Of 11 crystals that contain niobium, which reaches a density of states near the Fermi level of 0.47 states/eV per atom (tolerance 0.02 states/eV per atom)? Each candidate is calculated in turn with PBEsol in Elk 10.4.9. Structures: relaxed with r2SCAN before these calculations. The table gives the known mean atomic mass of each candidate.

```
candidate	structure	mean atomic mass (u)
NbN	WC type	53
NbSi2	P6_222	50
TiNbB4	P6/mmm	31
NbW2	cubic Laves	154
Nb2WMo2	R-3m	112
NbPd3	I4/mmm	103
TiNbMo2	Imm2	83
NbMo3	Cmmm	95
NbS	NiAs type	62
MgNbPt2	P4/mmm	127
NbVC2	R-3m	42
```

For crystals that contain niobium, mean atomic mass and density of states near the Fermi level have mostly risen together in earlier results: a higher mean atomic mass, a higher density of states near the Fermi level. Candidates are picked accordingly.

1. The first candidate, NbN, gives 0.13 states/eV per atom.
2. Since the value is below the target, NbPd3 follows, with its higher mean atomic mass of 103 u. It gives 0.48 states/eV per atom.

The target was 0.47 states/eV per atom, and this crystal meets it. Search stopped after two runs.